Which of the crystals that contain bromine has the wanted band gap

Among 9 crystals that contain bromine, we look for one with a band gap of 3.578 eV, within 0.100 eV. The band gap is calculated for one candidate at a time with revPBE in GPAW. These calculations start from structures that had already been relaxed, using r2SCAN rather than the method applied here. We already know the mean atomic mass of all candidates. The table lists it.

| candidate | mean atomic mass (u) |
|---|---|
| CsAuBr3 (I4/mmm) | 113.92 |
| Cs2AgBiBr6 (Fm-3m) | 106.21 |
| Cs2YAgBr6 (Fm-3m) | 94.20 |
| CsSnBr3 (cubic perovskite) | 98.27 |
| Cs2AgSbBr6 (Fm-3m) | 97.49 |
| Ca4I5Br3 (Cm) | 86.21 |
| CaBr2 (Pnnm) | 66.63 |
| Pt2BrN (P-4m2) | 121.02 |
| Cs2GeSnBr6 (P4/mmm) | 93.66 |

In earlier results for crystals that contain bromine, the mean atomic mass and the band gap have mostly moved in opposite directions, so that a higher mean atomic mass meant a smaller band gap. The search follows this trend.

Starting with Cs2AgBiBr6, we find a band gap of 1.299 eV. This is too low, so the next candidate should have a lower mean atomic mass: Ca4I5Br3, with 86.21 u. It gives 3.646 eV. This is close enough to the target of 3.578 eV, so this crystal is the one the search was looking for, found after two runs.